**A search through crystals that contain lithium for a given band gap**

The task is to find a crystal among 14 crystals that contain lithium whose band gap is 1.43 eV. A deviation of 0.20 eV is allowed. We calculate one candidate after another with PBEsol in Quantum ESPRESSO.

The formation energy of each candidate was calculated earlier. The next table gives these values.

| candidate | structure | formation energy (eV/atom) |
|---|---|---|
| Li2LaAlO4 | C2/m | -2.512 |
| LiMgF3 | cubic perovskite | -3.134 |
| NaLi3S2 | Pn-3m | -1.220 |
| LiTa3O8 | Pmmn | -2.773 |
| Cs2NaLiH4O4 | Cm | -1.349 |
| Li4BrCl3 | C2/m | -1.834 |
| LiTlGeF6 | F-43m | -2.454 |
| Li2NbBiO6 | Amm2 | -1.690 |
| NaLi2As | Heusler | -0.596 |
| LiTiWO5 | Amm2 | -2.492 |
| LiGaO2 | Imma | -1.961 |
| LiZn2 | P6/mmm | -0.156 |
| NaLi3Nb4O12 | R3 | -2.619 |
| LiPtRhBi | F-43m | -0.197 |

Earlier results for crystals that contain lithium show a trend. Those with a higher formation energy mostly have a smaller band gap. We use this to choose the next candidate.

We start with LiTlGeF6. The result is 4.41 eV.

We are above the target. Next is NaLi3S2, with a higher formation energy of -1.220 eV/atom. Its result is 3.35 eV.

This is too high. So we pick a crystal with a higher formation energy: LiPtRhBi, with -0.197 eV/atom. It gives 0.00 eV.

Draw a straight line through the last two points. It meets the target at a formation energy of about -0.634 eV/atom. We take NaLi2As, with -0.596 eV/atom, which gives 1.06 eV.

Look at the range of formation energy that the search points to. It runs from -1.220 eV/atom to -0.596 eV/atom. This range follows from the results so far and from the rule that guided the search. None of the remaining candidates lies in it. Of all crystals tried in the four runs, NaLi2As came nearest, at 1.06 eV. So the search ends without finding the wanted crystal.